# Solving for biaxial strain in the (111) plane: the density of CeN (rock salt)

For CeN (rock salt), we search for the biaxial strain in the (111) plane at which the density equals 7.755 g/cm³ within 0.010 g/cm³. All runs use LAK in VASP 6.6.1. The set of possible settings consists of -1, -0.5, 0, +0.5 and +1 % and nothing in between.

At +0.5 %, the first calculation yields 7.656 g/cm³.

The current result is too low. We use the fact that stretching a crystal usually lowers its density and choose 0 % as the next setting. This run gives 7.704 g/cm³.

The last two runs, joined by a straight line, reach the target near -0.53 %. The run at -0.5 %, the nearest setting, returns 7.753 g/cm³.

This matches the target 7.755 g/cm³ within the tolerance, so no further run is needed. The search uses three runs.